The task is to find, among 16 crystals of space group R3m, a crystal whose elastic constant C44 is 39.3 GPa within 2.0 GPa. Each candidate is computed in turn with PET-OMAD-S in UPET.

The volume per atom of each candidate is known from earlier calculations and is listed in the table below.

| candidate | volume per atom (Å³) |
|---|---|
| In2CS | 20.605 |
| Al3In2As2P3 | 23.346 |
| BeCdSeS | 20.632 |
| CdSnSb2 | 34.259 |
| Al3Ga2AsN4 | 12.693 |
| Cd2Pb3Te2S3 | 26.016 |
| MgZn4Te5 | 29.002 |
| InAg3Au | 17.835 |
| Si7Ge | 20.317 |
| ScSbSe3 | 24.623 |
| GaInSb2N4 | 15.321 |
| CaSnPN | 17.111 |
| SiPb9 | 38.980 |
| GeSe | 22.011 |
| Zn3Hg2SeS4 | 22.149 |
| Zn3Cd2Te3Se2 | 28.098 |

Among crystals of space group R3m, earlier results show that the elastic constant C44 is mostly lower where the volume per atom is larger. This rule guides the search. We begin with Zn3Cd2Te3Se2 and obtain 17.1 GPa. As the value falls short of the target, the next candidate should have a smaller volume per atom. This is InAg3Au, at 17.835 Å³, which gives 39.0 GPa. That result matches the target of 39.3 GPa, and the search stops after two runs.